The search ran over 14 crystals that contain gallium, looking for a maximum zone-centre phonon frequency without LO shift of 731 cm⁻¹ within 20 cm⁻¹. Candidates were calculated one after another with PET-OMAD-S+D3(BJ) in UPET 0.3.1. For every candidate the mean atomic mass was on hand from the start, listed in the table below.

<table>
<tr><th>candidate</th><th>structure</th><th>mean atomic mass (u)</th></tr>
<tr><td>Al4Ga2AsP5</td><td>Cm</td><td>39.76</td></tr>
<tr><td>Sc3Ga2N5</td><td>C2/m</td><td>34.43</td></tr>
<tr><td>GaAlN2</td><td>R3m</td><td>31.18</td></tr>
<tr><td>AlGaInP3</td><td>Imm2</td><td>50.74</td></tr>
<tr><td>Al2Ga5InS8</td><td>P3m1</td><td>48.37</td></tr>
<tr><td>GaIn4Sb2As3</td><td>Cm</td><td>99.73</td></tr>
<tr><td>GaInSbP</td><td>P3m1</td><td>84.32</td></tr>
<tr><td>Y2ScGaN4</td><td>Cm</td><td>43.56</td></tr>
<tr><td>ScGa5N6</td><td>P3m1</td><td>39.80</td></tr>
<tr><td>Al5GaAs2P4</td><td>Cm</td><td>39.86</td></tr>
<tr><td>Al2GaIn2As5</td><td>R3m</td><td>72.79</td></tr>
<tr><td>YAl2GaN4</td><td>P-42m</td><td>33.58</td></tr>
<tr><td>Y2ScGaN4</td><td>P2/m</td><td>43.56</td></tr>
<tr><td>AlGaPN</td><td>P3m1</td><td>35.42</td></tr>
</table>

For crystals that contain gallium, earlier results suggested that when the mean atomic mass was higher, the maximum zone-centre phonon frequency without LO shift was mostly lower. That steered the choice. The search began with Al5GaAs2P4, at 448 cm⁻¹. It was too low, so we went for a crystal with a lower mean atomic mass. That was YAl2GaN4, at 33.58 u, and it came out at 697 cm⁻¹. Going by a straight line through the two latest results, we wanted a mean atomic mass near 32.72 u. That pointed to GaAlN2, with 31.18 u, which gave 716 cm⁻¹. That result met the target, and we were done after three runs.